## Screening crystals that contain bromine by band gap

Which of 10 crystals that contain bromine has a band gap of 3.947 eV, within 0.100 eV? Candidates are calculated one at a time with WC using Elk 10.4.9. Geometries were taken from a PBE relaxation done beforehand.

The mean atomic mass is already known for each candidate. It is listed below.

\begin{tabular}{lr}
\hline
candidate & mean atomic mass (u) \\
\hline
Na3CuBr4 (P-43m) & 56.52 \\
Na4BrCl3 (I4/mmm) & 34.78 \\
CsLiBrCl (R3m) & 63.80 \\
CsPbBr3 (cubic perovskite) & 115.96 \\
BaHBr (P4/nmm) & 72.75 \\
AgBr (rock salt) & 93.89 \\
BaBrCl (P4/nmm) & 84.23 \\
K2SeBr6 (Fm-3m) & 70.73 \\
LaBr3 (P6\_3/m) & 94.66 \\
CsCaBrCl2 (P4/mmm) & 64.76 \\
\hline
\end{tabular}

Candidates are chosen with one trend in mind. In earlier results for crystals that contain bromine, those with a higher mean atomic mass mostly show a smaller band gap.

The first crystal tried is AgBr, with a band gap of 0.486 eV. The result is below the target. The next candidate should have a lower mean atomic mass. That is Na4BrCl3, at 34.78 u, which gives 4.590 eV. The result is above the target. The next candidate should have a higher mean atomic mass. That is Na3CuBr4, at 56.52 u, which gives 1.746 eV. The search stops with no crystal found. To fit, a crystal would need a mean atomic mass of at least 34.78 u and at most 56.52 u. This follows from the results of three runs and from the rule used to pick candidates. No remaining candidate has such a mean atomic mass. The nearest value came from Na4BrCl3, which has 4.590 eV.